**Step by step: setting the in-plane stress of SiC (R3m) with the biaxial strain in the (0001) plane**

For SiC (R3m), we want to find the biaxial strain in the (0001) plane at which the in-plane stress comes to -6.3 GPa, within 0.6 GPa. We answer this with calculations using PBEsol in VASP. The settings available to us are limited to -1, -0.5, +0.5 and +1 %, so the search has to stay within these values.

The search starts at +1 %, where the result is 5.7 GPa. Let us use what we know from physics. The current value is too high, and more stretching needs more tensile stress. That points us toward -0.5 %, and the calculation gives -3.0 GPa. If we draw a straight line through the last two results, it meets the target at roughly -1.07 %. We take the closest available setting, -1 %, and get -6.2 GPa. That result lies within the tolerance, and we can stop here. The search took three runs.